### Finding a crystal with a set longitudinal speed of sound among crystals of two elements

Which of 13 crystals of two elements has a longitudinal speed of sound of 5.1 km/s, to within 0.1 km/s? We calculate the longitudinal speed of sound with PET-OMat-S in UPET 0.3.1, one candidate at a time.

Earlier calculations have already provided the volume per atom for all candidates. They are collected in the following table.

| candidate | volume per atom (Å³) |
|---|---|
| YHg (R-3m) | 28.10 |
| PbTe (rock salt) | 35.49 |
| NiCu (P4/mmm) | 11.19 |
| Co3Ni2 (P-3m1) | 10.79 |
| Cr3Sn (P6_3/mmc) | 14.16 |
| Ge7C (P3m1) | 20.88 |
| Ni4Pt3 (C2/m) | 13.08 |
| Li3In (Fm-3m) | 18.25 |
| CoNi3 (R-3m) | 10.77 |
| NiCu6 (C2/m) | 11.60 |
| Pt3Sn (Cu3Au type) | 16.72 |
| ZnSe (rock salt) | 19.47 |
| NiIr (P-3m1) | 12.99 |

To choose the next candidate, we use a trend seen in earlier results for crystals of two elements: where the volume per atom is larger, the longitudinal speed of sound is mostly lower. Starting with Ni4Pt3, we obtain 4.6 km/s. Since we are below the target, we choose a crystal with a smaller volume per atom. Co3Ni2, at 10.79 Å³, gives 5.6 km/s. The last two results, joined by a straight line, reach the target at a volume per atom of roughly 11.93 Å³. NiCu6, with 11.60 Å³, is the nearest candidate left, and its result is 5.0 km/s. The search is finished, since this crystal comes close enough to 5.1 km/s. It took three runs.